The task: among 12 crystals that contain hafnium, find one whose Debye temperature is 407.55 K, within 7.00 K. We run PET-OMat-S in UPET 0.3.1 for one crystal at a time.

We already know the mean nearest-neighbour distance of each candidate from earlier calculations:

```
candidate,structure,mean nearest-neighbour distance (Å)
HfMoN,P3m1,2.170
ZrHfC,Pmn2_1,2.293
HfTi2N3,C2/m,2.151
Hf4VN3,P6_3/mmc,2.335
ZrHf4CN4,R3m,2.265
HfNbMo2C2,P3m1,2.163
Hf5NbCN5,P3m1,2.259
Hf2VCN2,Imm2,2.182
ZrHf4NbN6,P3m1,2.248
Hf2CrWN2,P4mm,2.169
HfPdGe,half-Heusler,2.658
HfTa2C3,I4/mmm,2.243
```

Earlier results for crystals that contain hafnium show that those with a larger mean nearest-neighbour distance mostly have a lower Debye temperature. We use this to guide the choice.

First up is HfTa2C3, with a Debye temperature of 539.54 K. The result is too high. We move to a larger mean nearest-neighbour distance and take Hf4VN3 (2.335 Å). It gives 359.45 K. Draw a straight line through the last two results. It reaches the target near a mean nearest-neighbour distance of 2.310 Å. The closest remaining candidate is ZrHfC (2.293 Å), and it gives 409.88 K. That is close enough to 407.55 K. This crystal is the one we wanted.